Task: among 9 crystals that contain bismuth, find one with a band gap of 1.393 eV, within 0.200 eV. Each candidate is calculated in turn with revPBE+D3 in SIESTA 5.4.2.

Earlier calculations provide the volume per atom. The table shows it for each candidate.

```
candidate    structure  volume per atom (Å³)
BiSb3S6            R3m                 24.96
BiF3          P6_3/mmc                 13.53
BiI               C2/m                 41.49
BiF3             Fm-3m                 12.26
BiSbTe2S           R3m                 31.10
Al5BiP4            I-4                 22.40
Bi2Sb2Se3S3        R3m                 26.55
BiSb3Se6           R3m                 28.16
Al2InBi3          P3m1                 34.81
```

Earlier results for crystals that contain bismuth help here. In these, the band gap is mostly smaller when the volume per atom is larger.

The first candidate is BiF3 (P6_3/mmc). Its band gap comes out as 5.016 eV. The value is too high. A larger volume per atom should help, so we try BiSbTe2S (31.10 Å³). It gives 0.540 eV. From the last two results, a straight line points to a volume per atom near 27.75 Å³. BiSb3Se6 is nearest among the rest, at 28.16 Å³. It gives 0.000 eV. This is further from the target, not closer. So the volume per atom is not the only factor. We go on with the search after BiSb3Se6. To bring the value up, we need a smaller volume per atom. Al5BiP4 has 22.40 Å³ and gives 1.266 eV. So this is the crystal we wanted. It meets 1.393 eV.